Here we search 13 phosphorus-doped crystals that contain sulfur for a maximum gap near the Fermi level of 1.8 eV, allowing 0.1 eV. The calculations use HSE06 in the unnamed code and treat one candidate at a time.

The following table gives the change in volume per atom for each candidate, as obtained in earlier calculations.

```
candidate   crystal structure                     defect  change in volume (%)
AgSbS                    Pnma  P-doped, cell of 24 atoms                −0.456
ZnGa2S4                 P-42m  P-doped, cell of 28 atoms                 0.892
Cu2GeSe2S              Cmc2_1  P-doped, cell of 36 atoms                −0.205
Cu2GeTeS2                Imm2  P-doped, cell of 30 atoms                −0.141
Cd5S4O                  I-4m2  P-doped, cell of 30 atoms                 0.336
In2SeS2                I4_1md  P-doped, cell of 40 atoms                 1.025
ZnCd6Se3S4                R3m  P-doped, cell of 42 atoms                 0.043
Bi2S3O12                 C2/c  P-doped, cell of 34 atoms                 1.397
LaGaS2O                  Pbcm  P-doped, cell of 40 atoms                 3.712
Mg6Se5S                  C2/m  P-doped, cell of 48 atoms                 0.337
BaAl2Se2S2               Cccm  P-doped, cell of 28 atoms                 0.403
ZnHg3Se2S2               Pmm2  P-doped, cell of 32 atoms                −0.167
HgS               zinc blende  P-doped, cell of 32 atoms                −0.293
```

To choose among the candidates, we use a trend seen in earlier results for phosphorus-doped crystals that contain sulfur: those with a larger change in volume per atom mostly show a larger maximum gap near the Fermi level. We begin with P-doped Cu2GeSe2S, which gives 1.0 eV. Since the value is too low, the next candidate should have a larger change in volume per atom. We take P-doped ZnGa2S4, with 0.892 %, which gives 1.8 eV. With this, the target of 1.8 eV is met, and the search among the crystals ends.